Looking for the right formation energy among crystals that contain titanium

The search is for one of 12 crystals that contain titanium with a formation energy of -3.1486 eV/atom, give or take 0.1000 eV/atom. Each candidate is calculated in turn with r2SCAN in VASP.

Earlier calculations already give the mean nearest-neighbour distance of each candidate, as listed below.

```json
[
  {"candidate": "Ti9Nb", "structure": "P-6m2", "mean nearest-neighbour distance (Å)": 2.87},
  {"candidate": "TiTaNbAl5", "structure": "P4/mmm", "mean nearest-neighbour distance (Å)": 2.79},
  {"candidate": "HfTiO4", "structure": "P-4m2", "mean nearest-neighbour distance (Å)": 1.98},
  {"candidate": "Ti4Nb2CN5", "structure": "P-3m1", "mean nearest-neighbour distance (Å)": 2.14},
  {"candidate": "BaTiS3", "structure": "P3m1", "mean nearest-neighbour distance (Å)": 2.59},
  {"candidate": "Ti6AlSn", "structure": "P-3m1", "mean nearest-neighbour distance (Å)": 2.85},
  {"candidate": "TiPdGe", "structure": "half-Heusler", "mean nearest-neighbour distance (Å)": 2.56},
  {"candidate": "Hf2TiSnO8", "structure": "I-42m", "mean nearest-neighbour distance (Å)": 1.97},
  {"candidate": "ZrTi2MoN4", "structure": "R3m", "mean nearest-neighbour distance (Å)": 2.15},
  {"candidate": "TiMoCN", "structure": "P4mm", "mean nearest-neighbour distance (Å)": 2.12},
  {"candidate": "Ti2SnPbO6", "structure": "P4/mmm", "mean nearest-neighbour distance (Å)": 2.13},
  {"candidate": "Ti2NbVSi4", "structure": "Pmmm", "mean nearest-neighbour distance (Å)": 2.55}
]
```

Past results for crystals that contain titanium point the way, since a larger mean nearest-neighbour distance in these crystals has mostly come with a higher formation energy. The first candidate is TiMoCN, with a formation energy of -0.8212 eV/atom. The result is above the target, so we turn to a crystal with a smaller mean nearest-neighbour distance, namely Hf2TiSnO8 (1.97 Å), which gives -3.1735 eV/atom. This crystal fits the target of -3.1486 eV/atom, and the search ends here.